# Locating the share of Ru replaced by Co at which NbRu3 (Cu3Au type) attains a prescribed lattice parameter a

The question here is at which share of Ru replaced by Co the lattice parameter a of NbRu3 (Cu3Au type) reaches 3.8343 Å, within 0.0020 Å, and calculations with r2SCAN in the unnamed plane-wave code are used to answer it. It should be kept in mind that the available settings are restricted to 0, 4.17, 8.33 and 16.67 %, and no calculation can be performed between or beyond them.

The search opens with a run at 8.33 %, which gives 3.8526 Å. As the result is too high and one run is not enough to tell the direction, we try 4.17 % next, which gives 3.8623 Å.

Taking the last two results as lying on a straight line gives an estimate of about 16.2 % for the target. The closest setting available is 16.67 %, where the calculation gives 3.8352 Å. With this value inside the tolerance, the search comes to an end.

The table below summarises the full sequence of runs just described, from the first to the last.

| share replaced (%) | a (Å) |
|---|---|
| 8.33 | 3.8526 |
| 4.17 | 3.8623 |
| 16.67 | 3.8352 |